The aim is to find the biaxial strain in the (0001) plane at which AlCu (R-3m) has a density of 5.864 g/cm³, to within 0.010 g/cm³. Calculations were carried out with EAM in LAMMPS. The available settings are limited to -3, -2, -1 and 0 %.

The value obtained at 0 %, the starting point, is 5.790 g/cm³. So far the value is too low. It is known that stretching a crystal usually lowers its density. The search therefore continues with -1 %, and the result is 5.868 g/cm³. This value meets the target within the tolerance, and the search is therefore complete. Between the runs, interpolation gives about -0.95 % as the setting for precisely 5.864 g/cm³.